To find a crystal among 15 crystals of space group Im-3m with a bulk modulus of 63.7 GPa (within 8.0 GPa), I calculated candidates one at a time using PBEsol in VASP 6.6.1.

The table below lists the mean nearest-neighbour distance of each candidate, as known from earlier calculations.

| candidate | mean nearest-neighbour distance (Å) |
|---|---|
| Y4InCu3 | 3.05 |
| Ti4Fe3Re | 2.57 |
| GeAs3 | 2.69 |
| Mg4Ag3Au | 2.83 |
| Cs4ICl3 | 3.65 |
| Sc4Ag3Rh | 2.88 |
| Al3GaIr4 | 2.60 |
| Al3InNi4 | 2.54 |
| Y3ScAg4 | 3.06 |
| Al4Ni3Pt | 2.53 |
| Sc4Cu3Ru | 2.77 |
| Al4NiPt3 | 2.62 |
| ScTi3Ru4 | 2.66 |
| TeSe3 | 2.88 |
| Ru3OsSi4 | 2.53 |

Among crystals of space group Im-3m, a larger mean nearest-neighbour distance mostly goes with a lower bulk modulus, at least in earlier results. That is a useful guide here.

First up is Ru3OsSi4, which gives 287.1 GPa.

To bring the value down, Cs4ICl3 is next, as its mean nearest-neighbour distance is larger (3.65 Å). The result is 16.0 GPa.

That is too low, so a crystal with a smaller mean nearest-neighbour distance comes next: Y3ScAg4, whose mean nearest-neighbour distance is 3.06 Å. It gives 78.6 GPa.

After three runs, I have to report no hit. The guiding rule, together with what the runs gave, puts the mean nearest-neighbour distance of the wanted crystal between 3.06 Å and 3.65 Å, with 63.7 GPa as the aim. No candidate left untried falls there. Nearest was Y3ScAg4, with 78.6 GPa.